## Dependence of the density of MnFe2Ni5Pt4 (Pmm2) on strain along [100] under uniaxial stress

Calculations with PET-OMat-S in UPET 0.3.1 are used to locate the strain along [100] under uniaxial stress at which the density of MnFe2Ni5Pt4 (Pmm2) equals 13.321 g/cm³ to within 0.020 g/cm³. Runs are available only at -3, -1.5, 0, +1.5 and +3 %.

We begin at 0 % and obtain 13.453 g/cm³. The result so far is too high. Since stretching a crystal usually lowers its density, the next run uses +3 %, which gives 13.192 g/cm³. From the last two runs, a straight line places the target at roughly +1.5 %, so the nearest available setting, +1.5 %, is run next and gives 13.319 g/cm³. This meets the target of 13.321 g/cm³ within the allowed deviation. No further runs are needed.